Which pressure brings the lattice parameter c of Ge5TeSe4 (C2/m) to a set value

The task is to find the pressure at which the lattice parameter c of Ge5TeSe4 (C2/m) reaches 9.642 Å, within 0.005 Å. We answer it with PBEsol calculations in GPAW 26.7.0. Here the available settings are 0, 0.5, 1, 1.5 and 2 GPa, and results exist for no others.

At 0 GPa, the first run gives a value of 9.737 Å. We know that pressure usually shortens the lattice parameters. With the value so far too high, this tells us to continue with 0.5 GPa, and that run yields 9.709 Å.

Taking the last two runs as points on a straight line puts the target at roughly 1.70 GPa. Running at 1.5 GPa, as near to that as the settings allow, gives 9.663 Å. A straight line through the last two runs reaches the target at about 1.96 GPa. The nearest available setting is 2 GPa, which gives 9.640 Å. This is within the tolerance, so the search ends here after four runs.

For reference, all of these runs are collected in the following table in the order they were made.

| pressure (GPa) | c (Å) |
|---|---|
| 0 | 9.737 |
| 0.5 | 9.709 |
| 1.5 | 9.663 |
| 2 | 9.640 |